**Picking one of the crystals of space group P4/nmm by its density**

This page tracks a search through 9 crystals of space group P4/nmm for a density of 14.1 g/cm³ within 0.1 g/cm³, with each candidate calculated separately in VASP at the PBEsol+D3(BJ) level. For guidance, the table below gives the known mean atomic mass of each candidate.

| candidate | mean atomic mass (u) |
|---|---|
| ZnSe | 72.18 |
| CuI | 95.22 |
| CuO | 39.77 |
| Ta2Se | 146.96 |
| LaBiSe2O | 104.37 |
| TiSe | 63.42 |
| BiClO | 86.81 |
| SnO | 67.35 |
| LuIO | 105.96 |

For crystals of space group P4/nmm, earlier results suggest that the mean atomic mass and the density mostly rise together, so those with a higher mean atomic mass tend to have a higher density. This guides the choice. The search begins with LaBiSe2O, at 7.4 g/cm³. Below target. The next choice is Ta2Se, with a higher mean atomic mass of 146.96 u. Its result is 14.1 g/cm³. That matches the target of 14.1 g/cm³ closely enough, and this crystal is the one the search was after.